The pressure at which SiO2 (P3_221) attains a given volume per atom

For SiO2 (P3_221), the aim is a volume per atom of 11.7 Å³, within 0.1 Å³, by adjusting the pressure. Each run is calculated with non-SCC DFTB in DFTB+ 25.1. Runs could be performed at 0, 1.5, 3 and 6 GPa and at no other settings.

The first run, at 0 GPa, gives 12.3 Å³.

The value so far is too high. Since pressure lowers the volume per atom, the next setting is 1.5 GPa, which gives 11.7 Å³.

This falls within the tolerance, which concludes the search.